### Adjusting biaxial strain in the (001) plane to set the density of Si3Ge4Sn (Cm)

Calculations with GFN1-xTB in tblite were used to find the biaxial strain in the (001) plane at which the density of Si3Ge4Sn (Cm) came to 4.210 g/cm³, to within 0.006 g/cm³. Runs were available for -0.8, 0, +0.8 and +1.6 %, and only for these.

A first run was made at 0 %. It gave 4.250 g/cm³. +1.6 % was run next and gave 4.168 g/cm³. It lay on the side indicated by physics, since stretching a crystal usually lowers its density and the value so far had been too high. A linear estimate from the last two runs put the target at about +0.78 %. The run was made at +0.8 %, the closest setting available, and gave 4.209 g/cm³. The result lay within the tolerance of the target, so no further runs were made.